Which pressure gives MgGe2PbN4 (Cm) a lattice parameter a of 9.07 Å, within 0.02 Å? Runs with PBE in Quantum ESPRESSO are carried out until this is settled. Each run must use one of the following settings: 0, 2.5, 5, 7.5 and 10 GPa.

The run at 0 GPa serves as a starting point and gives 9.29 Å. The value obtained so far is too high. Since pressure usually shortens the lattice parameters, the next run uses 2.5 GPa, which gives 9.17 Å. A linear estimate from the last two runs places the target near 4.6 GPa. We therefore run at 5 GPa, the closest setting available, and obtain 9.06 Å. This result lies within the tolerance of the target, and the search ends here.